Which thickness of a film with (100) faces gives TiNb (Cmmm) the mean nearest-neighbour distance we want?

I want the mean nearest-neighbour distance of TiNb (Cmmm) to come to 2.719 Å, within 0.002 Å, and I search for the thickness of a film with (100) faces that achieves this with PET-OMat-S calculations in UPET. Keep in mind that the calculations cover just 4.8, 6.4, 8.1 and 9.7 Å. Values in between were not computed.

The first calculation is at 6.4 Å. It gives 2.747 Å. This is too high, and one run does not tell me which way to go. So I make a second run at 4.8 Å, which gives 2.719 Å. This meets the target of 2.719 Å within the tolerance, and the search stops.